We want the shear strain between [010] and [100] at which Hf4CN3 (C2/c) has a mean nearest-neighbour distance of 2.251 Å, to within 0.001 Å. To find it we run r2SCAN in VASP at several settings. Calculations can be done at 0, +1.5, +3 and +4.5 %, and at no other setting.

We start at 0 % and get 2.253 Å. With the first run at an end of the range and its value too high, there is just one side left to search. Next in line is +3 %, giving 2.244 Å. The target lies between the results at 0 % and +3 %, so the next run is at +1.5 %, between the two. It gives 2.251 Å. That is close enough to 2.251 Å to count, so the search ends after three runs.